# A crystal with a chosen electron affinity among films with (010) faces

This entry searches 12 films with (010) faces for an electron affinity of 3.9 eV within 0.1 eV, calculating one candidate at a time by PBE in SIESTA. The structures used here had been relaxed beforehand with PBEsol, not with the method of the calculations themselves.

Earlier calculations give the following values of band gap for the candidates.

\begin{tabular}{lrrr}
\hline
candidate & crystal structure & film & band gap (eV) \\
\hline
Zn3CdO4(010) & Cm & 6.6 Å & 1.3 \\
LaTaO4(010) & Cmc2\_1 & 7.3 Å & 3.2 \\
La3YO6(010) & Cm & 7.7 Å & 3.4 \\
Y2ScInN4(010) & C2/m & 5.0 Å & 0.1 \\
PtI2(010) & P2\_1/c & 17.0 Å & 0.5 \\
YNbO4(010) & P2/c & 10.8 Å & 3.1 \\
Si2P2S(010) & Cmc2\_1 & 9.4 Å & 1.2 \\
TaNbO5(010) & P2\_1/m & 3.8 Å & 2.7 \\
BaCSNCl(010) & P2\_1/m & 6.9 Å & 3.9 \\
Al6SbAs3P2(010) & Cm & 12.1 Å & 0.7 \\
SiGe(010) & Imm2 & 12.9 Å, H-capped & 0.5 \\
Ga2InP3(010) & Imm2 & 17.7 Å & 0.9 \\
\hline
\end{tabular}

I choose candidates with the help of earlier results for films with (010) faces: in these, the band gap and the electron affinity mostly move in opposite directions, so a larger band gap points to a smaller electron affinity.

I start with Zn3CdO4(010) and obtain 4.6 eV.

The value exceeds the target. Next comes TaNbO5(010), with a larger band gap of 2.7 eV, and it gives 3.9 eV.

This crystal fits 3.9 eV, and it ends the search after two runs.